From 11 films that contain arsenic, a crystal with an electron affinity of 4.47 eV, within 0.04 eV, was sought. Each candidate was calculated individually with PBE+D3 in SIESTA. Prior to these calculations, the structures were relaxed with PBEsol.

Previously calculated values of the band gap for the candidates are summarised below.

| candidate | crystal structure | film | band gap (eV) |
|---|---|---|---|
| GaAlAs2(11-20) | P3m1 | 6.0 Å | 0.880 |
| AlIn2SbAs2(010) | Imm2 | 8.6 Å | 0.765 |
| AlAs(110) | zinc blende | 10.0 Å | 0.768 |
| Al3Ga2As3P2(100) | Imm2 | 4.0 Å | 1.857 |
| In5SbAs4(100) | I-4m2 | 8.8 Å | 0.824 |
| GaIn2As2P(010) | Imm2 | 6.2 Å | 0.163 |
| Al3Ga2SbAs4(11-20) | R3m | 4.1 Å | 1.707 |
| Al3AsP2(11-20) | P3m1 | 7.8 Å | 1.251 |
| GaIn2As3(11-20) | P3m1 | 6.3 Å | 0.411 |
| Al2Ga3As5(010) | Cm | 8.1 Å | 1.096 |
| AlGa2AsP2(11-20) | P3m1 | 5.9 Å | 0.339 |

Earlier results for films that contain arsenic showed that those with a larger band gap mostly had a smaller electron affinity. This guided the choice of candidates. Starting with GaAlAs2(11-20), we obtained 4.42 eV. The result was too low, so a crystal with a smaller band gap was chosen next: In5SbAs4(100), with a band gap of 0.824 eV. It gave 3.82 eV. For In5SbAs4(100), the value moved away from the target in spite of the rule of thumb. Other factors besides the band gap evidently played a role, and further candidates were calculated. As the last result was too low, the search moved to a smaller band gap and took GaIn2As2P(010) (0.163 eV), giving 4.58 eV. According to a linear estimate, the target corresponded to a band gap of about 0.259 eV. The next candidate was AlGa2AsP2(11-20) (0.339 eV), which gave 4.94 eV. The rule of thumb failed for AlGa2AsP2(11-20), whose result lay further from the target. The band gap alone was therefore not decisive, and the search went on. As the last result was too high, the search moved to a larger band gap and took AlAs(110) (0.768 eV), giving 4.46 eV. This crystal was therefore the one sought, and the search ended.